# Screening crystals that contain cobalt by shear modulus

Target: shear modulus of 56.5 GPa, tolerance 0.8 GPa, among 14 crystals that contain cobalt. Shear modulus is computed per candidate, using EAM in LAMMPS 22 Jul 2025.

For each candidate, volume per atom is already known from earlier calculations:

```
candidate      structure  volume per atom (Å³)
Fe6CoNi2Pd2Pt         Cm                 12.24
FeCo2Pd             Pmmm                 12.29
CoNiPd2             Pmmm                 13.15
FeCo2Pd             Pmm2                 12.23
Fe6Co5Pt            Pmmm                 11.41
Co2NiCu3          P4/mmm                 11.40
FeCo2Pd             P4mm                 12.28
Al7Co2Ni2Cu4        P3m1                 15.12
Co2NiCu2            Immm                 11.34
Co5Ni2Pt3         P4/mmm                 12.12
FeCo2Pt3          P4/mmm                 12.86
Fe2CoPd             Cmcm                 12.23
CoNi2Pt             P2/m                 11.62
FeCo2Ni            P-6m2                 11.15
```

The choice follows a trend seen before in crystals that contain cobalt. A larger volume per atom there mostly means a lower shear modulus. Starting point FeCo2Pt3, result 63.0 GPa. Result too high. Next candidate CoNiPd2, volume per atom 13.15 Å³, larger than before. Result 56.3 GPa. This crystal meets the target within tolerance. The search stops here.